For NbCr2 (cubic Laves), the biaxial strain in the (111) plane is sought that gives a strain normal to the plane of 1.52 %, with a tolerance of 0.20 %. All runs use PBE in VASP 6.6.1. Calculations can be carried out at the following settings only: -2, -1, +1 and +2 %.

First setting: -1 %. Result: 1.11 %.

The current result is too low. It is known that a crystal that is stretched in a plane usually gets thinner across it, so the search moves to -2 %, where the value is 2.21 %.

The search ends without a match. Settings -2 % and -1 % are adjacent, and their results bracket the target of 1.52 %, yet both fall outside the tolerance. The closest is -1 %, giving 1.11 %. Linear interpolation between them places the target at about -1.4 %.